Aim of this series: pick out, from 14 crystals that contain arsenic, a crystal with a mean nearest-neighbour distance of 1.798 Å within 0.030 Å, calculating one candidate at a time with LDA in CP2K.

The mean atomic mass of each candidate was already known:

| candidate | mean atomic mass (u) |
|---|---|
| B2AsN (Pm) | 27.64 |
| AlSb2As3 (I-4m2) | 82.54 |
| RbZn4As3 (P4/mmm) | 71.47 |
| Mg2AsCl (R3m) | 39.75 |
| Al2Ga4SbAs4P (C2) | 65.44 |
| Al4Sb3As (R3m) | 68.52 |
| Ga2AsP (Pmn2_1) | 61.34 |
| ScCuAsCl (R3m) | 54.72 |
| CdAsP (I2_12_12_1) | 72.77 |
| MnAs (rock salt) | 64.93 |
| Mg2AsBr (R-3m) | 50.86 |
| AlBAsN (R3m) | 31.68 |
| Al7AsP6 (R3m) | 32.12 |
| Al3InAs4 (Pmm2) | 61.93 |

Previous results for crystals that contain arsenic had shown that the mean nearest-neighbour distance was mostly larger where the mean atomic mass was higher. This was used to pick candidates.

Started with Al7AsP6, which gave 2.355 Å. Result too high. Moved to a lower mean atomic mass with B2AsN (27.64 u): 1.669 Å. Fitting a straight line to the last two results pointed to a mean atomic mass of about 28.48 u. Next was AlBAsN, with 31.68 u, the nearest available. Result: 1.777 Å. The value fell within the tolerance, so the search ended with this crystal.